### Biaxial strain in the (0001) plane needed for the target strain normal to the plane of Si5GeSnC5 (R3)

This report tracks a search for the biaxial strain in the (0001) plane that brings the strain normal to the plane of Si5GeSnC5 (R3) to -0.18 % within 0.04 %, using PBEsol in CP2K 2026.2. Calculations can be run at -2, -1, +1 and +2 % and at no other settings.

Starting at -1 % gives 0.21 %. The value so far is too high. Since a crystal that is stretched in a plane usually gets thinner across it, the next run used +2 %, which gave -0.38 %. A linear estimate from the last two runs puts the target near +1.0 %. We run at +1 %, the closest available setting, and get -0.19 %. This is within tolerance of the target, so the search ends.